### Worked example: searching crystals of space group Cmc2_1 for a target minimum direct gap

The task: among 10 crystals of space group Cmc2_1, find one with a minimum direct gap of 1.9 eV, give or take 0.1 eV. Each candidate is calculated separately with rev-vdW-DF2, using Quantum ESPRESSO. For each candidate, the mean nearest-neighbour distance is known from earlier calculations and is shown in the table.

| candidate | mean nearest-neighbour distance (Å) |
|---|---|
| HI | 1.67 |
| IF3 | 2.02 |
| HgBr2 | 2.51 |
| HfGeTe4 | 2.75 |
| HBr | 1.48 |
| HgCl2 | 2.36 |
| HgI2 | 2.68 |
| SnTe | 2.95 |
| ClF3 | 1.72 |
| BrF3 | 1.89 |

For crystals of space group Cmc2_1, earlier results show the mean nearest-neighbour distance and the minimum direct gap mostly moving in opposite directions, so a larger mean nearest-neighbour distance suggests a smaller minimum direct gap. That guides our choice.

The first candidate is HfGeTe4. Its minimum direct gap comes out as 0.3 eV. Since the result is too low, IF3 comes next. Its mean nearest-neighbour distance of 2.02 Å is smaller. The calculation gives 1.9 eV. This crystal fits the target, and the search is done.